The question is which pressure brings the volume per atom of MnFeNiPt (Pmmm) to 11.993 Å³, within 0.010 Å³. Calculations with PBEsol in VASP answer it. The set of possible settings is limited to 0, 1.5, 3 and 4.5 GPa.

At 0 GPa, the first result is 12.255 Å³. The value so far is too high. It is known that pressure lowers the volume per atom. This points to 1.5 GPa. The run there gave 12.166 Å³. The linear estimate from the last two runs is about 4.4 GPa. The closest setting on offer is 4.5 GPa. The result is 11.998 Å³. The value falls inside the tolerance. The search took three runs in all.